This brief records a search for the pressure that brings the volume per atom of Zn3CdTe3Se (P3m1) to 26.8 Å³, to within 0.1 Å³, using Stillinger-Weber as implemented in LAMMPS. The runs were restricted to 0, 1.5, 3 and 4.5 GPa, and no other settings can be evaluated.

Starting at 0 GPa, the value obtained is 28.1 Å³. At this stage the result is too high. It is known that pressure lowers the volume per atom. The search therefore moves to 1.5 GPa, where the value is 27.4 Å³. The straight line through the previous two results meets the target at about 2.8 GPa. Taking the nearest available setting, 3 GPa, the value obtained is 26.8 Å³. The search is complete after three runs: 3 GPa gives 26.8 Å³, meeting the target.

The runs described above are collected in the table that follows, ordered as they were performed.

| pressure (GPa) | volume per atom (Å³) |
|---|---|
| 0 | 28.1 |
| 1.5 | 27.4 |
| 3 | 26.8 |